Finding a target formation energy among crystals that contain strontium

The task was to find a crystal with a formation energy of −2.42 eV/atom, within 0.08 eV/atom, among 13 crystals that contain strontium. Calculations used MACE-MPA-0 in MACE 0.3.16, one crystal after another. We started from earlier results. The table gives the volume per atom for each candidate.

```
candidate	structure	volume per atom (Å³)
Sr2TaInO6	C2/m	13.91
SrZnO2	Pnma	14.28
SrSeS	Cmmm	29.49
SrTiO3	cubic perovskite	12.26
Sr2NbAgO6	Fm-3m	14.14
SrCu2Pb3O6	C2	15.44
SrSc2NbO6	R32	13.08
SrHfTiSnO6	F-43m	13.23
Sr4ScNbS8	C2/m	25.77
BaSrAg4O4	C2	19.27
Sr2TaAlO6	P4/mmm	12.45
SrAl2PbO6	Imm2	11.12
Ba2SrIrO6	Fm-3m	16.28
```

For crystals that contain strontium, earlier data linked volume per atom and formation energy. A larger volume per atom mostly came with a higher formation energy. That guided which candidate we tried.

BaSrAg4O4 was calculated first. The formation energy was −1.24 eV/atom. The result was above the target. We chose SrAl2PbO6, whose volume per atom was smaller at 11.12 Å³. It gave −2.44 eV/atom. That result lay within the tolerance. This was the crystal looked for, found after two runs.